The aim of this search is the biaxial strain in the (100) plane that brings the density of LaClO (P4/nmm) to 5.13 g/cm³ within 0.01 g/cm³. All runs use LAK in VASP. I can only run calculations at the following settings: 0, +1.5, +3 and +4.5 %.

At 0 % I get 5.22 g/cm³. The value so far was too high. Since stretching a crystal usually lowers its density, I moved to +3 %, on the side this points to, and obtained 5.04 g/cm³. On a linear estimate through the last two runs, the target lies at about +1.5 %. I used +1.5 %, the nearest available, and obtained 5.13 g/cm³. With 5.13 g/cm³ at +1.5 %, the target of 5.13 g/cm³ is met. In all I made three runs.